# Which of the crystals of space group C2/m that contain oxygen has the wanted maximum zone-centre phonon frequency without LO shift

Among 11 crystals of space group C2/m that contain oxygen, one with a maximum zone-centre phonon frequency without LO shift of 578.7 cm⁻¹, within 10.0 cm⁻¹, is sought. Calculations with PBE in VASP 6.6.1 are run one candidate at a time. For each candidate, earlier calculations provide the bulk modulus. These values are given in the table.

| candidate | bulk modulus (GPa) |
|---|---|
| Al2O3 | 185.66 |
| Sr2ScTaO6 | 150.05 |
| ZnSiO3 | 164.99 |
| ScAlCu2O4 | 146.55 |
| BaSrCuO3 | 87.17 |
| InCu7O4 | 80.28 |
| WSi3O8 | 263.27 |
| AlGaO3 | 168.70 |
| Mg4SiSnO8 | 143.73 |
| Mg4HfSiO8 | 145.79 |
| ZnAg2SnO4 | 109.06 |

We choose candidates using a trend in earlier results for crystals of space group C2/m that contain oxygen. In these, the maximum zone-centre phonon frequency without LO shift is mostly higher when the bulk modulus is higher.

For Al2O3, the first candidate, the calculated maximum zone-centre phonon frequency without LO shift is 805.6 cm⁻¹.

This is too high, so the next candidate has a lower bulk modulus: BaSrCuO3, with 87.17 GPa. It gives 482.6 cm⁻¹.

The last two results, on a straight line, put the target near 116.47 GPa in bulk modulus. The nearest remaining candidate, ZnAg2SnO4 (109.06 GPa), gives 596.2 cm⁻¹.

The search is complete, and it found nothing. Following the search rule, the wanted crystal should have a bulk modulus from 87.17 GPa to 109.06 GPa. Not one of the untried candidates lies in this span. Over three runs, the closest value was 596.2 cm⁻¹, for ZnAg2SnO4.